The aim was to find, among 11 crystals of space group R3, a crystal with a Young's modulus of 200.91 GPa within 5.00 GPa. Calculations used MACE-MPA-0+D3(BJ) in MACE, one candidate after another. The table below lists the mean nearest-neighbour distance of each candidate from earlier calculations.

```json
[
  {"candidate": "LaLuSc2O6", "mean nearest-neighbour distance (Å)": 2.110},
  {"candidate": "Ga2InBiO6", "mean nearest-neighbour distance (Å)": 2.020},
  {"candidate": "Mg2TiGeO6", "mean nearest-neighbour distance (Å)": 1.907},
  {"candidate": "Mg2TiSnO6", "mean nearest-neighbour distance (Å)": 1.982},
  {"candidate": "LaSc2GaO6", "mean nearest-neighbour distance (Å)": 2.053},
  {"candidate": "Mg2AsPSe6", "mean nearest-neighbour distance (Å)": 2.365},
  {"candidate": "Si3Ge3N8", "mean nearest-neighbour distance (Å)": 1.769},
  {"candidate": "ZnCdSn2O6", "mean nearest-neighbour distance (Å)": 2.076},
  {"candidate": "LaScAlBiO6", "mean nearest-neighbour distance (Å)": 2.036},
  {"candidate": "Li2TaSbO6", "mean nearest-neighbour distance (Å)": 1.986},
  {"candidate": "Mg2SiSnO6", "mean nearest-neighbour distance (Å)": 1.890}
]
```

The choice of candidates followed a trend from earlier results for crystals of space group R3. In these, the Young's modulus mostly falls as the mean nearest-neighbour distance rises.

The first candidate is ZnCdSn2O6. Its Young's modulus is 117.57 GPa.

To raise the result, we chose Mg2TiGeO6, whose mean nearest-neighbour distance is smaller (1.907 Å). This gives 224.76 GPa.

The linear estimate for the mean nearest-neighbour distance is 1.945 Å. Among those left, Mg2TiSnO6 is closest, at 1.982 Å. Its value is 203.36 GPa.

The result lies within the tolerance. This crystal is the one sought for a target of 200.91 GPa, found after three runs.